# Selecting a crystal by density of states near the Fermi level from crystals that contain cobalt

Which of 12 crystals that contain cobalt comes to a density of states near the Fermi level of 1.059 states/eV per atom, within 0.040 states/eV per atom? Calculations with PBEsol in FLEUR, made one candidate at a time, answer this. Before these calculations, I relaxed the crystal structures with LDA. The candidates and their known mean atomic masses are as follows.

| candidate | structure | mean atomic mass (u) |
|---|---|---|
| Co2NiSi6 | P-3m1 | 38 |
| CoSi2 | fluorite | 38 |
| FeCoNi4Pt2 | Pmmm | 92 |
| Co2B | I4/mcm | 43 |
| CoNiSiGe | Pmn2_1 | 55 |
| Fe2CoNi | Pmmm | 57 |
| InCoCu | P3m1 | 79 |
| Fe3Co4Pt | I4/mmm | 75 |
| FeCoIrSi | F-43m | 84 |
| FeCo | CsCl type | 57 |
| NbVCo6 | P4/mmm | 62 |
| CoPd | R-3m | 83 |

In earlier results for crystals that contain cobalt, those with a higher mean atomic mass mostly had a higher density of states near the Fermi level. I relied on this when choosing the next candidate.

A first calculation for NbVCo6 gave 0.898 states/eV per atom.

With the result too low, a higher mean atomic mass was called for, and Fe3Co4Pt (75 u) came next, giving 0.677 states/eV per atom.

With Fe3Co4Pt, the value moved away from the target instead of toward it, so the mean atomic mass cannot be the only factor. To bring the value up, I chose FeCoNi4Pt2, whose mean atomic mass is higher at 92 u. Its result was 1.211 states/eV per atom.

From the last two results, a linear estimate pointed to a mean atomic mass of about 87 u. Among the remaining candidates, FeCoIrSi was closest, with 84 u, and its result was 1.109 states/eV per atom.

A straight line through the last two results put the target at a mean atomic mass of about 80 u. Of the remaining candidates, InCoCu came nearest (79 u) and gave 0.738 states/eV per atom.

I estimated the required mean atomic mass at about 83 u with a straight line through the last two points. CoPd, at 83 u, was the closest match left and gave 1.047 states/eV per atom.

With this result inside the tolerance, this crystal is the one sought, found after six runs.